# Finding the shear strain between [100] and [010] that gives HfTiO4 (P2_12_12) the wanted minimum optical phonon frequency

For HfTiO4 (P2_12_12), we look for the shear strain between [100] and [010] at which the minimum optical phonon frequency comes to 105 cm⁻¹, allowing 1 cm⁻¹ either way. We use PBEsol in VASP for each calculation. Only the settings 0, +1.5, +3 and +4.5 % can be used for the runs, so we have to pick from this list.

We start at 0 % and get 110 cm⁻¹. Here is what we know so far: the first run used the end of the range, and its value is too high. The remaining settings all lie on one side of it. Trying +3 % next, we get 105 cm⁻¹. That is close enough to the target of 105 cm⁻¹, so the search stops here after two runs.